### Determination of the share of P replaced by As at which BeSiP2 (R3m) attains a target volume per atom

The question addressed was at which share of P replaced by As the volume per atom of BeSiP2 (R3m) attains 17.3 Å³, within 0.1 Å³. It was answered by SevenNet-l3i5 calculations performed with SevenNet. For this search, computations are limited to the settings 0, 25, 75 and 100 %.

The search was started at 75 %. The result was 18.8 Å³.

The first value lies above the target. To establish which way to proceed, a second run was carried out at 0 %. The result was 16.7 Å³.

A linear estimate from the two most recent runs gives about 21 %. Since 25 % is the nearest available setting, it was used. The result was 17.4 Å³.

This lies within the tolerance, and the search is ended.